Using VASP with PBEsol, we determine the share of Li replaced by Ag at which the mean nearest-neighbour distance of LiF (rock salt) comes to 2.00 Å, allowing a tolerance of 0.02 Å. Runs are limited to 0, 25, 50 and 100 %, and no intermediate settings are available.

Starting at 25 %, we obtain 2.24 Å. As the result is too high and the direction of change is not yet known, a second calculation follows at 50 %. It yields 2.33 Å.

This step went in the wrong direction. A run at 0 %, on the other side, gives 2.00 Å. This agrees with the target of 2.00 Å within the tolerance, and the search ends after three runs.